**Searching crystals with the cubic Laves structure for a chosen density**

Which of 11 crystals with the cubic Laves structure has a density of 4.66 g/cm³, within 0.40 g/cm³? The density is calculated with WC in SIESTA, one candidate at a time. For each candidate, the mean atomic mass is already available:

```
candidate  mean atomic mass (u)
HfMo2                    123.46
LiPt2                    132.37
ScAl2                     32.97
TaV2                      94.28
MgCu2                     50.47
CaRh2                     81.97
LuAl2                     76.31
Li2Lu                     62.95
Li2La                     50.93
LaPt2                    176.36
YAl2                      47.62
```

Earlier results for crystals with the cubic Laves structure show that those with a higher mean atomic mass mostly have a higher density. This guides the choice of the next candidate.

The first candidate is YAl2. Its density comes out as 3.98 g/cm³. That is too low, so the next candidate has a higher mean atomic mass: Li2La, with 50.93 u. It gives 3.35 g/cm³. This is against the rule of thumb: Li2La lies further from the target. Other factors besides the mean atomic mass matter. The search continues. Since the value is too low, Li2Lu is chosen next for its higher mean atomic mass, 62.95 u. It gives 4.84 g/cm³. This crystal is the one that was looked for, and the search ends after three runs.